Objective: one of 15 crystals that contain mercury with a maximum zone-centre phonon frequency without LO shift of 251.9 cm⁻¹, to within 10.0 cm⁻¹. Method: PET-OMat-S in UPET 0.3.1, one candidate per run. Earlier calculations give the bulk modulus of each candidate:

\begin{tabular}{lrr}
\hline
candidate & structure & bulk modulus (GPa) \\
\hline
HgTe & P3\_221 & 11.76 \\
HgPbTeSe & P3m1 & 29.98 \\
ZnCdHgS3 & Cm & 56.47 \\
Mn2HgSn & Pmmm & 52.20 \\
Hg5Te2S3 & R3m & 40.03 \\
ZnHg2SeS2 & Imm2 & 51.31 \\
Be2CdHgTe4 & P3m1 & 42.09 \\
Zn5HgTeSe5 & P3m1 & 49.42 \\
GaHgRe2 & P4/mmm & 42.12 \\
Ni2HgSi & P4/mmm & 132.17 \\
K2Hg3Ge2Te8 & C2 & 11.79 \\
Mg2HgTe2Se & I-4m2 & 36.93 \\
HgSnN2 & P3m1 & 97.50 \\
CaHgSn2 & P4/mmm & 40.67 \\
MgCdHgSe3 & P3m1 & 43.65 \\
\hline
\end{tabular}

Previous results for crystals that contain mercury establish a tendency for the maximum zone-centre phonon frequency without LO shift to be higher where the bulk modulus is higher. The search makes use of this.

1. The search starts with ZnHg2SeS2: 284.8 cm⁻¹.
2. This is above the target, so the next candidate has a lower bulk modulus: GaHgRe2, with a bulk modulus of 42.12 GPa. It gives 253.9 cm⁻¹.

As this result lies within tolerance of the target value, this crystal is the one sought.